This section searches 14 crystals of three elements for a mean nearest-neighbour distance of 2.1008 Å ± 0.0300 Å. Calculations use PET-MAD-S 1.6 in UPET, one candidate at a time. Mean atomic mass is already known for each candidate:

| candidate | structure | mean atomic mass (u) |
|---|---|---|
| GaInN2 | F-43m | 53 |
| TiInRu2 | P4/mmm | 91 |
| LiTaS2 | P6_3/mmc | 63 |
| Sn3PbF12 | P4/mmm | 49 |
| Ga3SbAs2 | P2/m | 80 |
| Li4NbO4 | I4/m | 21 |
| Hg2PF | R3m | 113 |
| Zn3CdAu4 | R-3m | 137 |
| ZrTiS4 | R-3m | 45 |
| Si3Ge4Pb | Pm | 73 |
| Y3NbO7 | Cmmm | 43 |
| Rb3KBi8 | P-4m2 | 164 |
| W2MoN3 | P-6m2 | 84 |
| MgZn2O3 | P3m1 | 34 |

Earlier results for crystals of three elements show that those with a higher mean atomic mass mostly have a larger mean nearest-neighbour distance. This guides the choice of candidates.

For ZrTiS4, the first candidate, the calculation gives 2.4964 Å. Since the value is above the target, Li4NbO4 is chosen for its lower mean atomic mass (21 u). Result: 1.9227 Å. Linear estimate from the last two results: mean atomic mass ≈ 28 u. Nearest remaining candidate: MgZn2O3 (34 u), result 1.9681 Å. Below target. A candidate with a higher mean atomic mass is taken: Y3NbO7, mean atomic mass = 43 u, giving 2.0921 Å. This crystal fits the search, which ends after four runs.